Search for a target density among crystals that contain palladium

The aim is to find, among 11 crystals that contain palladium, one with a density of 7.85 g/cm³ within 0.30 g/cm³. Candidates are calculated one after the other with PBEsol in VASP. The mean atomic mass of each candidate is already known and is listed below.

```
candidate           mean atomic mass (u)
BaCaPdO3 (C2/c)                    55.30
Ti6PdIr (P-6m2)                    73.23
Fe3PdPt (P4mm)                     93.81
Sr2CdPdO4 (P4/mmm)                 57.26
Cr2Pd5Pt (I4/mmm)                 103.90
Hg2Pd (P4/mmm)                    169.20
ZrPdGe2 (Pmc2_1)                   85.73
Mn2PdSe2S (P3m1)                   67.72
PdGe (Pnma)                        89.53
CoPd2Pt (P2/m)                    116.71
InPd2 (Pnma)                      109.22
```

Among crystals that contain palladium, a higher mean atomic mass has mostly gone with a higher density in earlier results, and the search uses this as a guide.

The first candidate is CoPd2Pt, with a density of 14.03 g/cm³. This is too high, so a crystal with a lower mean atomic mass is next: BaCaPdO3, with a mean atomic mass of 55.30 u. It gives 6.08 g/cm³. A linear estimate from the last two results places the target near a mean atomic mass of 68.97 u. The closest remaining candidate is Mn2PdSe2S, at 67.72 u, with 6.59 g/cm³. Joining the last two results by a straight line gives about 98.40 u as the mean atomic mass for the target. Fe3PdPt, with 93.81 u, is nearest among those left and gives 12.09 g/cm³. A straight line through the last two results puts the target at a mean atomic mass of about 73.70 u. Of the remaining candidates, Ti6PdIr comes nearest (73.23 u) and gives 7.78 g/cm³. With a result inside the tolerance, this is the crystal sought, found after five runs.